Search over 12 crystals of space group P4/nmm. Target transverse speed of sound: 2.7 km/s within 0.1 km/s. Each candidate is a separate SevenNet-0 calculation in SevenNet 0.13.0. Known mean atomic mass of each candidate:

| candidate | mean atomic mass (u) |
|---|---|
| MgHgBi | 144.6 |
| LuHS | 69.3 |
| CoNiPt | 104.2 |
| PrAl2Ag2 | 82.1 |
| ZrCoBC | 43.2 |
| InAuSn | 143.5 |
| ScInN2 | 46.9 |
| NdHS | 59.1 |
| WO3 | 58.0 |
| Hf2Cu3 | 109.5 |
| ZrSeO | 62.1 |
| ZrNbN2 | 53.0 |

Earlier results for crystals of space group P4/nmm show a trend. Those with a higher mean atomic mass mostly have a lower transverse speed of sound. This guides the choice of the next candidate.

1. The first candidate is CoNiPt. Its transverse speed of sound comes out as 2.1 km/s.
2. The value is too low, so the search moves to a lower mean atomic mass. PrAl2Ag2 has 82.1 u, and its result is 1.5 km/s.
3. The rule of thumb fails for PrAl2Ag2. Other factors besides the mean atomic mass matter. The search continues. To raise the result, the next candidate is ZrCoBC, whose mean atomic mass of 43.2 u is lower. It gives 3.2 km/s.
4. The two latest results on a straight line point to a mean atomic mass near 54.6 u. Of the remaining crystals, ZrNbN2 is closest, with 53.0 u. It gives 3.1 km/s.
5. That is too high. Next comes a crystal with a higher mean atomic mass: LuHS, at 69.3 u. It gives 2.3 km/s.
6. A straight line through the last two results puts the target at a mean atomic mass of about 61.1 u. ZrSeO comes nearest among those left, at 62.1 u. It gives 2.8 km/s.

This is the crystal that was looked for. The search ends here.